Using PET-OMAD-S in UPET, we looked for the biaxial strain in the (0001) plane at which the mean nearest-neighbour distance of Li2TaNbO6 (R-3) comes to 1.94 Å, allowing a deviation of 0.01 Å. The available runs are restricted to -2.4, -1.2, 0, +1.2 and +2.4 %, and intermediate settings were not computed.

The search began at +1.2 %, where the value is 1.99 Å. So far the result is too high. Because stretching a crystal usually moves its atoms apart, the search continued with 0 % and obtained 1.98 Å. The change was in the right direction but too small, and the next run, at -2.4 %, goes further. It gives 1.94 Å. The result falls within the tolerance, so no further runs are needed. In total the search took three runs.